Target: a formation energy of -0.510 eV/atom, within 0.050 eV/atom. Candidates: 10 crystals that contain lead. Method: PBEsol in VASP 6.6.1, one candidate per run.

We already know the mean atomic mass of all candidates. The table shows it.

```
candidate            mean atomic mass (u)
BaHfSnPbO6 (P4/mmm)                 73.77
CdPb3Se3S (R3m)                    125.37
BaSrPb2O6 (Imm2)                    73.53
CoPb2TeO6 (Fm-3m)                   69.69
SiSn2PbO8 (Cmmm)                    50.06
Cd5PbTeSe2S3 (Cm)                   95.91
Cs2Pb2Br5Cl (Fmm2)                 111.52
Pb6Te3SeS2 (Cm)                    147.42
Hg3Pb2Te5 (I-4m2)                  165.42
BaPbPBr (Pmm2)                     113.85
```

The choice follows a trend from earlier results for crystals that contain lead: where the mean atomic mass is higher, the formation energy is mostly higher.

The search begins with Pb6Te3SeS2, which gives -0.437 eV/atom. Too high, so a crystal with a lower mean atomic mass is tried: CdPb3Se3S, at 125.37 u, which gives -0.522 eV/atom. This crystal is the one sought, and the search stops.